The question: at which biaxial strain in the (0001) plane does the band gap of HfSeS (P3m1) reach 1.134 eV, within 0.040 eV? We answer it with r2SCAN+D3(BJ) calculations in GPAW 26.7.0. The setting is limited to a fixed set. It can take -1.5, 0, +1.5 and +3 %, and nothing in between.

At 0 %, the first run gives 0.671 eV.
This is too low. One run does not show which way to go. So a second run is made at +1.5 %. It gives 0.911 eV.
The linear estimate from the last two runs is about +2.9 %. We take +3 %, the closest available setting. The result is 1.128 eV.
This meets the target of 1.134 eV. The search took three runs.

Table of runs, in the order made:

```
strain (%)  band gap (eV)
0                   0.671
1.5                 0.911
3                   1.128
```